The aim is to find the strain along [1-100] under uniaxial stress for which MoN (NiAs type) has a density of 9.141 g/cm³, with a tolerance of 0.006 g/cm³. Each run is a calculation with PET-MAD-S 1.6 in UPET 0.3.1. Results can be looked up for the settings -0.75, 0, +0.75 and +1.5 %, but not for any intermediate setting.

A first calculation at 0 % yields 9.130 g/cm³. At this point the result is too low. It is known that stretching a crystal usually lowers its density. The search therefore continues with −0.75 %, and the value becomes 9.160 g/cm³. No setting reaches the target. The neighbouring settings −0.75 % and 0 % give results on either side of 9.141 g/cm³, but neither is within the tolerance. The closer one is 0 %, with 9.130 g/cm³. A straight line between the two results reaches 9.141 g/cm³ at about −0.27 %.